# Finding a crystal with a specified c-axis phonon-limited resistivity at 300 K among crystals of space group P3m1

A c-axis phonon-limited resistivity at 300 K of 85.60 μΩ cm, with a tolerance of 2.00 μΩ cm, is to be found among 14 crystals of space group P3m1. Each candidate is calculated separately with PBEsol in the unnamed plane-wave code. From earlier calculations, Drude plasma energy is available for every candidate and is given in the table below.

| candidate | Drude plasma energy (eV) |
|---|---|
| HfTaCN | 3.880 |
| AgRhIr2 | 7.127 |
| Ga2InAsN2 | 2.348 |
| NiAuSnSb | 5.988 |
| VMoC | 5.144 |
| NbVBC | 5.999 |
| Al3CuIr | 5.105 |
| TaWMoP3 | 4.573 |
| AlNiCu | 5.921 |
| TaMo2CN2 | 4.030 |
| ZrHfCN | 4.441 |
| Al2CuRh | 6.312 |
| ZrNbN | 2.800 |
| TaSiC2 | 3.875 |

Among crystals of space group P3m1, c-axis phonon-limited resistivity at 300 K mostly falls as Drude plasma energy rises according to earlier results. This trend was used to pick the next candidate.

1. The first candidate is NbVBC, for which a c-axis phonon-limited resistivity at 300 K of 11.31 μΩ cm is obtained.
2. Too low a value is obtained, so the search moves to a lower Drude plasma energy. Ga2InAsN2, at 2.348 eV, gives 86.36 μΩ cm.

With the target of 85.60 μΩ cm matched within tolerance, the search ends at this crystal after two runs.